Among 12 crystals that contain lanthanum, a crystal with a Fermi velocity of 7.13 ×10⁵ m/s, within 0.20 ×10⁵ m/s, is sought. Calculations with SCAN in VASP 6.6.1 are carried out for one candidate after another.

The mean nearest-neighbour distance of each candidate, known from earlier calculations, is listed in the following table.

| candidate | mean nearest-neighbour distance (Å) |
|---|---|
| Li3La (P4/mmm) | 3.208 |
| La2MgTl (Heusler) | 3.422 |
| LaS (rock salt) | 2.938 |
| LaAg (CsCl type) | 3.285 |
| LaO (rock salt) | 2.566 |
| LaPd3 (Cu3Au type) | 2.961 |
| Li3La (Fm-3m) | 3.251 |
| Li2LaIn (Heusler) | 3.070 |
| LaC2 (I4/mmm) | 1.736 |
| LaSe (rock salt) | 3.048 |
| LaInAg2 (Heusler) | 3.106 |
| Li3La (Cu3Au type) | 3.401 |

Among crystals that contain lanthanum, a larger mean nearest-neighbour distance has mostly been found together with a lower Fermi velocity in earlier results, and the selection was guided accordingly.

Li3La (Cu3Au type) is calculated first. A Fermi velocity of 1.32 ×10⁵ m/s is obtained. The last value lies below the target. Moving to a smaller mean nearest-neighbour distance, LaO (2.566 Å) is calculated, and 7.36 ×10⁵ m/s is obtained. The last value lies above the target. Moving to a larger mean nearest-neighbour distance, LaPd3 (2.961 Å) is calculated, and 7.87 ×10⁵ m/s is obtained. With LaPd3, the search moves away from the target, contrary to the rule of thumb. The mean nearest-neighbour distance is therefore not decisive on its own. The search is continued. Since the value is too high, a candidate with a larger mean nearest-neighbour distance is chosen. LaInAg2 (3.106 Å) gives 6.98 ×10⁵ m/s. The target 7.13 ×10⁵ m/s is thereby met, so this crystal was taken as the one looked for.